**Finding the pressure that gives Sr2MgWO6 (I4/m) a chosen minimum direct gap**

This search uses HSE06@PBE in GPAW to find the pressure at which Sr2MgWO6 (I4/m) reaches a minimum direct gap of 4.97 eV within 0.01 eV. The structures themselves come from an earlier relaxation with PBE, not from the method used for the properties. Runs were not possible at arbitrary settings. We could use 0, 5, 10 and 20 GPa and no others.

We begin at 0 GPa and obtain 4.76 eV.

We started at the edge of the range of settings. That result was too low, which left only the settings on one side as candidates. Of these, 5 GPa came next, with a result of 4.82 eV.

From a linear estimate based on the last two runs, about 17.5 GPa should reach the target. The closest setting available is 20 GPa, giving 4.97 eV.

This meets the target within the tolerance, and the search stops here. All together, three runs were made.